## Biaxial strain in the (010) plane as a control parameter for the strain normal to the plane of Al3B5As8 (Cm)

At which biaxial strain in the (010) plane does the strain normal to the plane of Al3B5As8 (Cm) reach −0.42 %, within 0.10 %? This section answers the question with r2SCAN calculations in VASP 6.6.1. Calculations are available only at -2, -1, +1 and +2 %.

The first run, at −1 %, gives 0.44 %. So far the value is too high. It is known that a crystal that is stretched in a plane usually gets thinner across it. The next run accordingly used +2 % and obtained −1.02 %. From a linear estimate through the last two points, the target lies at about +0.8 %. The next run therefore uses +1 % and gives −0.45 %. The result is close enough to −0.42 % to lie within the tolerance, so the search stops here.